We run VASP 6.6.1 with r2SCAN on ZrMoCN (R3m) and change the pressure until the mean nearest-neighbour distance lands on 2.1938 Å, within 0.0020 Å. The runs are limited to 0, 3, 6 and 12 GPa, and nothing in between.

The first run, at 0 GPa, gives 2.2127 Å. Right now we are too high. Here the physics helps: pressure usually brings the atoms closer together. That points us to 3 GPa, which gives 2.2063 Å. If we draw a straight line through the last two points, it reaches the target near 8.9 GPa. We run the closest available setting, 6 GPa, and get 2.2000 Å. The value moves toward the target without reaching it. We step further to 12 GPa and get 2.1883 Å. Here the search runs out of settings. 2.1938 Å sits between what 6 GPa and 12 GPa give, and those two are neighbours, but each falls outside the tolerance. The best we have is 12 GPa at 2.1883 Å. A straight line between their results crosses 2.1938 Å near 9.2 GPa.